Among 10 point defects in crystals that contain antimony, which has a change in volume per atom of −1.8 %, within 0.1 %? We calculate the change in volume per atom for one candidate after another with r2SCAN+D3(BJ) in the unnamed code. From earlier calculations, the candidates have the following distance to the site's neighbours:

```json
[
  {"candidate": "BiSbTeSe2", "crystal structure": "R3m", "defect": "As-doped, cell of 35 atoms", "mean distance to neighbours (Å)": 2.72},
  {"candidate": "Sb8Se3", "crystal structure": "R-3m", "defect": "S-doped, cell of 33 atoms", "mean distance to neighbours (Å)": 2.71},
  {"candidate": "Sb2S3", "crystal structure": "Pnma", "defect": "Ge-doped, cell of 40 atoms", "mean distance to neighbours (Å)": 2.30},
  {"candidate": "Sb2AsS2", "crystal structure": "C2/m", "defect": "C-doped, cell of 30 atoms", "mean distance to neighbours (Å)": 2.07},
  {"candidate": "CuSbS2", "crystal structure": "Pnma", "defect": "Pt-doped, cell of 32 atoms", "mean distance to neighbours (Å)": 2.47},
  {"candidate": "AgSbO3", "crystal structure": "Fd-3m", "defect": "P-doped, cell of 40 atoms", "mean distance to neighbours (Å)": 1.73},
  {"candidate": "InSbTe2S", "crystal structure": "R3m", "defect": "Br-doped, cell of 35 atoms", "mean distance to neighbours (Å)": 3.13},
  {"candidate": "Bi3SbTe3Se3", "crystal structure": "Cm", "defect": "Sn-doped, cell of 30 atoms", "mean distance to neighbours (Å)": 3.01},
  {"candidate": "Hf3W3Sb2", "crystal structure": "R32", "defect": "12.5% Ge", "mean distance to neighbours (Å)": 2.89},
  {"candidate": "InSb3Te6", "crystal structure": "R3m", "defect": "I-doped, cell of 40 atoms", "mean distance to neighbours (Å)": 3.21}
]
```

The choice is guided by a trend seen in earlier results for point defects in crystals that contain antimony: a larger distance to the site's neighbours mostly comes with a larger change in volume per atom.

A first calculation, for Ge-doped Sb2S3, yields a change in volume per atom of −0.2 %. This result is too high. A crystal with a smaller distance to the site's neighbours is tried next. That is C-doped Sb2AsS2, with a distance to the site's neighbours of 2.07 Å. It gives −1.8 %. The condition is satisfied, and the search is complete after two runs.